# Mean nearest-neighbour distance of Na2BiSbO6 (R3) as a function of biaxial strain in the (0001) plane

This record follows a search for the biaxial strain in the (0001) plane that brings the mean nearest-neighbour distance of Na2BiSbO6 (R3) to 2.1007 Å, within 0.0010 Å. All runs used PBE in VASP 6.6.1. Results can be looked up for the settings -1, 0, +1 and +2 %, but not for any intermediate setting.

Starting at 0 %, we obtain 2.1087 Å. The value so far is too high. Since stretching a crystal usually moves its atoms apart, the next run moves to -1 %, which gives 2.1002 Å. With 2.1002 Å at -1 %, the target of 2.1007 Å is met, after two runs.